Determination of the biaxial strain in its plane that gives GeSe (single layer) a prescribed electron affinity

The electron affinity of GeSe (single layer) depends on the biaxial strain in its plane. The setting at which it reaches 3.660 eV, within 0.010 eV, is located here by calculations with PBEsol in GPAW. The available settings are restricted to 0, +0.8, +1.6 and +3.2 %, and no intermediate values can be computed.

The first run, at 0 %, gives 3.418 eV. A value that is too low at the extreme setting used first confines the search to one side. Accordingly, the next run is made at +0.8 % and gives 3.483 eV.

A straight line through the last two runs reaches the target at about +2.98 %. The nearest available setting is +3.2 %, which gives 3.658 eV. It agrees with the target of 3.660 eV within the tolerance, which concludes the search.